Searching crystals that contain titanium for a crystal with a chosen volume per atom

This search aims to find which of 13 crystals that contain titanium reaches a volume per atom of 12.37 Å³, to within 0.20 Å³. The calculations use revPBE in SIESTA 5.4.2, one crystal after another. What is known beforehand is the mean atomic mass of each crystal, listed in the table below.

```
candidate,structure,mean atomic mass (u)
Ti2ZnPt,P4mm,89
SrTiO3,I4/mcm,37
TiN,rock salt,31
TiVCN,R3m,31
Ba2ZrTiO6,Fm-3m,51
BaTiO3,R3m,47
Li2TiWO6,P4/m,34
Zr3Ti4MoSi8,Pmm2,49
TiNi,CsCl type,53
TiSi,Cmmm,38
TiCo4Mo,F-43m,63
TiO2,P2_1/c,27
TiSiC2,P6_3mc,25
```

Earlier results for crystals that contain titanium offer a useful guide: among them, a higher mean atomic mass mostly goes with a larger volume per atom. That pattern shapes the choice of which candidate to try.

The calculation begins with TiVCN and returns 9.51 Å³. Since the value is below the target, the search moves to a crystal with a higher mean atomic mass, namely TiNi (53 u), which gives 13.88 Å³. Drawing a straight line through the two latest results suggests a mean atomic mass of roughly 45 u. The nearest remaining candidate is BaTiO3, at 47 u, which yields 13.85 Å³. That is too high, so the next candidate should have a lower mean atomic mass: SrTiO3, with 37 u. It gives 12.45 Å³. With that, the target of 12.37 Å³ is met within the tolerance, and the search has found its crystal after four runs.